The target here is a band gap of 3.18 eV for SiC (P6_3mc), accepted within 0.02 eV. Runs at different values of the shear strain between [1-100] and [11-20] are calculated with evGW@r2SCAN in VASP 6.6.1 until one meets it. The calculations start from structures that were relaxed earlier with HSE06. Runs are available only at the following settings: 0, +1.5, +3 and +4.5 %.

The first run, at 0 %, gives 3.45 eV. With the first run at the edge of the available settings already too high, the search can only continue in one direction. It proceeds to +1.5 %, where the result is 3.32 eV.

A straight line through the last two runs reaches the target at about +3.1 %. The nearest available setting is +3 %, which gives 3.19 eV. This result is within the tolerance, so the search ends here.